**Finding the biaxial strain in the (11-20) plane at which MoSn3S8 (R-3m) reaches a target volume per atom**

For MoSn3S8 (R-3m), we look for the biaxial strain in the (11-20) plane that gives a volume per atom of 22.35 Å³ within 0.07 Å³. Each run is a calculation with MACE-MPA-0 in MACE. Only the settings -3.6, -2.4, -1.2 and 0 % can be used in the calculations.

Starting at 0 %, the value comes out as 23.32 Å³. The value obtained so far is too high. Since stretching a crystal usually gives it more volume, the next run uses -2.4 %, which gives 22.51 Å³. The direction is correct, yet the step was too small. We proceed to -3.6 % and obtain 22.15 Å³. Since -3.6 % and -2.4 % are neighbouring settings whose results bracket the target of 22.35 Å³, and neither result is within the tolerance, no available setting satisfies the condition. The nearest result is 22.51 Å³, obtained with -2.4 %. By linear interpolation the target corresponds to about -2.9 %.

For reference, the following table summarises every run in the sequence in which it was performed.

```
strain (%),volume per atom (Å³)
0,23.32
-2.4,22.51
-3.6,22.15
```